Screening crystals of space group R3m for a given basal-plane phonon-limited hole mobility at 300 K

The aim is to find, among 12 crystals of space group R3m, a crystal whose basal-plane phonon-limited hole mobility at 300 K is 182.77 cm²/(V s) to within 10.00 cm²/(V s). The basal-plane phonon-limited hole mobility at 300 K was computed with r2SCAN in VASP 6.6.1, one candidate at a time. For the mobility, the bands were fitted to HSE06 in VASP, and the electron–phonon couplings come from a GGA in Quantum ESPRESSO. Below, the candidates are listed together with their effective hole mass from earlier calculations.

| candidate | hole mass (mₑ) |
|---|---|
| Al2AsP | 0.31 |
| SrPH | 0.35 |
| Ba2AuN | 1.20 |
| SrAsH | 0.29 |
| SrSbH | 0.25 |
| ZnAlAsSe | 0.28 |
| BaPH | 0.39 |
| Ga2AsP | 0.17 |
| BaAsH | 0.33 |
| MgZnS2 | 0.51 |
| ZnAlAsS | 0.31 |
| BaSbH | 0.27 |

In earlier results for crystals of space group R3m, the effective hole mass and the basal-plane phonon-limited hole mobility at 300 K mostly move in opposite directions, so that a larger effective hole mass goes with a lower basal-plane phonon-limited hole mobility at 300 K. We use this to pick candidates.

1. The search begins with MgZnS2. Its basal-plane phonon-limited hole mobility at 300 K is 26.93 cm²/(V s).
2. The value lies below the target. A crystal with a smaller effective hole mass is therefore next: SrSbH, whose effective hole mass is 0.25 mₑ. It gives 249.15 cm²/(V s).
3. A linear estimate from the last two results places the target near an effective hole mass of 0.33 mₑ. The closest remaining candidate is BaAsH, at 0.33 mₑ, which gives 94.19 cm²/(V s).
4. Fitting a straight line to the last two results gives an effective hole mass of about 0.28 mₑ for the target. The next candidate is ZnAlAsSe (0.28 mₑ), the nearest one remaining, which gives 174.72 cm²/(V s).

That matches the target of 182.77 cm²/(V s), so this is the crystal sought, found after four runs.